Which of 9 crystals of space group P-3m1 has a minimum direct gap of 2.54 eV, within 0.06 eV? We calculated the minimum direct gap with GLLB-SC in GPAW 26.7.0, one candidate at a time. We took the structures from earlier relaxations with PBE. The mean atomic mass of each candidate is known and given in the table.

```
candidate	mean atomic mass (u)
CaMg2Sb2	66
BaMg2P2	50
K2PtC2	59
TlPt2S3	115
BaSrMg4As4	62
BaMg2Sb2	86
Zr2HfO6	51
BaMg2Bi2	121
BaMg2As2	67
```

For crystals of space group P-3m1, earlier results show that the minimum direct gap is mostly smaller where the mean atomic mass is higher. The search made use of this. For BaSrMg4As4, the first candidate, the minimum direct gap is 2.80 eV. To lower the result, we chose BaMg2As2, whose mean atomic mass is higher (67 u). This gives 2.75 eV. The linear estimate for the mean atomic mass is 88 u. Among those left, BaMg2Sb2 is closest, at 86 u. Its value is 2.59 eV. The result is within the tolerance, so the search ends with this crystal after three runs.